### On the share of Se replaced by Te required for a given band gap of MoSe2 (single layer)

For MoSe2 (single layer), the share of Se replaced by Te is sought at which the band gap comes to 1.10 eV, within 0.01 eV. Each run is a calculation with PBE in GPAW. The set of settings at which calculations were possible is limited to 0, 12.5, 62.5, 87.5 and 100 %.

The first calculation, at 12.5 %, gives 1.38 eV.

This value is too high. Since a single run does not indicate in which direction to proceed, a second calculation is made at 87.5 %, which yields 1.10 eV.

This lies within the tolerance around the target of 1.10 eV, and the search ends after two runs.